Using PBEsol in VASP, we look for the pressure at which the maximum zone-centre phonon frequency without LO shift of TaAlO4 (Cmmm) equals 869 cm⁻¹ to within 2 cm⁻¹. We can run the calculation at 0, 3, 6 and 9 GPa, and at no other setting.

We start at 0 GPa and obtain 841 cm⁻¹. Because the first run already sat at the end of the range and came out too low, every remaining setting lies on one side of it. We therefore continued with 3 GPa and obtained 856 cm⁻¹. Drawing a straight line through the last two results, we expect the target at about 5.6 GPa. The nearest setting we can use is 6 GPa, and it gives 870 cm⁻¹. The result lies within the tolerance, which completes the search after three runs.